Matching a wanted minimum direct gap across crystals of four elements

Among 15 crystals of four elements, one with a minimum direct gap of 3.334 eV within 0.100 eV is sought. TPSS calculations in VASP, one candidate at a time. Prior structure relaxation: LDA. Already known mean atomic mass per candidate:

| candidate | structure | mean atomic mass (u) |
|---|---|---|
| Ga2InAs2P | P3m1 | 73 |
| ScZnAlO4 | R3m | 29 |
| Mg2CdHg2S5 | I-4m2 | 72 |
| SiGeSnO6 | P2 | 35 |
| WSiGeO6 | P2 | 42 |
| Sr2ScNbO6 | Amm2 | 41 |
| ZrSiGeO6 | P2 | 32 |
| Al4InSbAs4 | Imm2 | 64 |
| Li2MoSnO6 | R-3 | 32 |
| BaCdAsF | P4/nmm | 86 |
| Mg4SnTe2S3 | I4mm | 57 |
| La2GaInO6 | R-3 | 56 |
| HfTiPb2O6 | Pmm2 | 74 |
| Cs4WTeO6 | P3 | 78 |
| PdPtSe2S2 | P2_1/c | 87 |

The search is guided by earlier results for crystals of four elements: where the mean atomic mass is higher, the minimum direct gap is mostly smaller.

First candidate: Sr2ScNbO6, 1.593 eV.

Below the target, so a lower mean atomic mass is tried next. ScZnAlO4, at 29 u, gives 3.401 eV.

Match found after two runs: this crystal meets 3.334 eV within tolerance.